The task was to set the pressure so that AlV (Cmmm) had a shortest interatomic distance of 2.656 Å, within 0.002 Å. Calculations with r2SCAN in the unnamed code answered it. We could run the calculations at -2, -1, 0, 0.9, 2.1, 4.5, 9, 15, 22.5 and 30 GPa and at no other settings.

At 30 GPa, the first run gave 2.516 Å. Pressure usually brings the atoms closer together. The value so far was too low, so this fixed the side to search. We ran 22.5 GPa and obtained 2.541 Å. The result improved but did not reach the target. At 9 GPa, further along, we got 2.597 Å. A straight line through the last two runs reached the target at about -5.22 GPa. The nearest available setting was -2 GPa. It gave 2.655 Å. This was within the tolerance. The search stopped.